The mean nearest-neighbour distance of In4Sb2AsP (Cm) depends on the biaxial strain in the (001) plane, and PBEsol runs in VASP 6.6.1 are used to find where it reaches 2.671 Å, within 0.002 Å. Runs are available only at the following settings: 0, +1, +2 and +3 %.

At 0 %, the first run yields 2.642 Å. The result is too low, and because stretching a crystal usually moves its atoms apart, the search moves to +2 %. This run gives 2.662 Å. A straight line through the last two runs reaches the target at about +2.9 %. The nearest available setting is +3 %, which gives 2.672 Å. The run at +3 %, with 2.672 Å, meets the target of 2.671 Å. In total the search needed three runs.